Search over pressure for a prescribed lattice parameter a of GaNi2Cu2Ag3 (Pmmm)

Target: lattice parameter a of GaNi2Cu2Ag3 (Pmmm) equal to 3.77 Å, tolerance 0.01 Å. Variable: pressure. Method: PBE. Program: VASP 6.6.1. Runs are available only at the following settings: 0, 3, 6, 9 and 12 GPa.

The initial calculation at 0 GPa yields 3.82 Å. Because pressure usually shortens the lattice parameters, and the value obtained so far is too high, the search moves to 3 GPa. This run gives 3.80 Å.

Direction correct, step insufficient. Next run at 6 GPa: 3.78 Å. At 6 GPa, with 3.78 Å, the condition is fulfilled, and the search ends after three runs.